Task: find which of 12 crystals of space group P2_1 has a minimum direct gap of 1.737 eV, within 0.090 eV. Minimum direct gap calculated one candidate at a time with PBEsol in VASP. Formation energy for each candidate, from earlier calculations:

| candidate | formation energy (eV/atom) |
|---|---|
| Pt2PN3 | 0.05 |
| SiCO4 | -1.88 |
| Cs2HgI4 | -1.22 |
| Cd3Te3O10 | -1.13 |
| Cd3S3O10 | -1.34 |
| Na5InSe2S2 | -0.99 |
| Cd3Se3O10 | -1.01 |
| Mg2SiGeN4 | -1.02 |
| ZnH4SeN2 | -0.34 |
| ScNbO4 | -3.19 |
| SiGeP2O | -0.61 |
| Na5AlSe2S2 | -1.11 |

Previous results for crystals of space group P2_1: higher formation energy, mostly smaller minimum direct gap. Used to order the candidates.

First candidate: SiGeP2O. Minimum direct gap: 1.204 eV. Below target, so lower formation energy next: Na5InSe2S2, formation energy -0.99 eV/atom, gives 1.689 eV. Accepted as the crystal looked for. Total: two runs.